For Hf2Ti2NbC5 (Imm2), we seek the biaxial strain in the (001) plane giving a mean nearest-neighbour distance of 2.2163 Å, with a tolerance of 0.0020 Å, from PBEsol calculations carried out in VASP 6.6.1. Calculations are available only at -1, 0, +1 and +2 %.

The calculation at 0 %, the starting point, gives 2.1965 Å.

The value so far is too low. Since stretching a crystal usually moves its atoms apart, the next run used +1 %, which gave 2.2072 Å.

The linear estimate from the last two runs places the target near +1.9 %. We run at +2 %, the closest available setting, and obtain 2.2161 Å.

This value falls within the tolerance, and no further runs are needed.